Which of the crystals of space group R-3m that contain selenium has the wanted elastic constant C44

I search 12 crystals of space group R-3m that contain selenium for an elastic constant C44 of 41.2 GPa, allowing 1.0 GPa. One candidate at a time, I compute the elastic constant C44 with PBE in VASP. Earlier calculations give the formation energy of each candidate, as listed below.

```
candidate  formation energy (eV/atom)
Sn2TeSe                         −0.36
CdPbSe2                         −0.52
BaMgSe2                         −1.54
Cd2SeS                          −0.48
Pb2TeSe                         −0.49
MgPb3Se4                        −0.71
Ge2TeSe                         −0.13
SnPbSe2                         −0.50
Pb2SeS                          −0.55
MgZnSe2                         −0.80
Sn2SeS                          −0.43
Ge2SeS                          −0.20
```

I choose using a trend from earlier results for crystals of space group R-3m that contain selenium: where the formation energy is higher, the elastic constant C44 is mostly higher as well. For Sn2SeS, my first candidate, I obtain 43.7 GPa. The result is above the target. Next I try SnPbSe2, whose formation energy is lower (−0.50 eV/atom), and obtain 41.9 GPa. This crystal is the answer, and I need no further candidates.